Question: at which pressure does the band gap of Zr2HfO6 (I4/mmm) reach 3.41 eV, within 0.01 eV? Calculations with PBEsol in VASP answer it. Runs can be made only at 0, 3, 6 and 12 GPa. Settings in between cannot be run.

The first run is at 0 GPa. It gives 3.38 eV.

A value that is too low at an end setting leaves one direction open. The search takes that direction. 3 GPa gives 3.41 eV. This lies within the tolerance. The search ends.